### How I found the pressure for a chosen volume per atom in Sr2TiSnO6 (Fm-3m)

To find the pressure that brings the volume per atom of Sr2TiSnO6 (Fm-3m) to 12.349 Å³ (within 0.020 Å³), I ran a series of vdW-DF-C09 calculations in SIESTA 5.4.2. Keep in mind that I can only compute at 0, 1.5, 3, 4.5 and 6 GPa.

At 1.5 GPa the first calculation gives 12.643 Å³. The current value is too high. I went to 4.5 GPa because pressure lowers the volume per atom, and that run returned 12.441 Å³.

The straight line through the last two results hits the target around 5.9 GPa. The closest setting is 6 GPa, and that gives 12.345 Å³. That falls inside the tolerance, and the search took three runs in total.